Task: which of 13 crystals of three elements has a lattice thermal conductivity at 300 K of 4.80 W/(m K), within 0.80 W/(m K)? We calculate the lattice thermal conductivity at 300 K with PET-OMat-S in UPET, one candidate at a time. For each candidate, the Debye temperature is known from earlier work. Here are the values.

```json
[
  {"candidate": "NaMgAs (P4/nmm)", "elastic Debye temperature (K)": 298},
  {"candidate": "Al3Sb2As (I-4m2)", "elastic Debye temperature (K)": 307},
  {"candidate": "ZnBeS2 (P6_3mc)", "elastic Debye temperature (K)": 469},
  {"candidate": "ZnCd3Te4 (P3m1)", "elastic Debye temperature (K)": 166},
  {"candidate": "Ba2PI (R-3m)", "elastic Debye temperature (K)": 165},
  {"candidate": "Al2Se2S (Imm2)", "elastic Debye temperature (K)": 258},
  {"candidate": "GaInO3 (P6_3/mmc)", "elastic Debye temperature (K)": 489},
  {"candidate": "LaLuO3 (P-6m2)", "elastic Debye temperature (K)": 286},
  {"candidate": "MgCd2Te3 (I-4m2)", "elastic Debye temperature (K)": 163},
  {"candidate": "LuPdSb (half-Heusler)", "elastic Debye temperature (K)": 256},
  {"candidate": "MgGeO3 (R-3)", "elastic Debye temperature (K)": 668},
  {"candidate": "InBN2 (I-42d)", "elastic Debye temperature (K)": 656},
  {"candidate": "Zn2HgTe3 (I-4m2)", "elastic Debye temperature (K)": 181}
]
```

Earlier results for crystals of three elements show a pattern. Those with a higher Debye temperature mostly have a higher lattice thermal conductivity at 300 K. This guides our choice.

First we calculate ZnBeS2. Its lattice thermal conductivity at 300 K is 22.69 W/(m K). This is too high. So we pick a crystal with a lower Debye temperature: MgCd2Te3, with 163 K. It gives 4.79 W/(m K). This is the crystal we were looking for.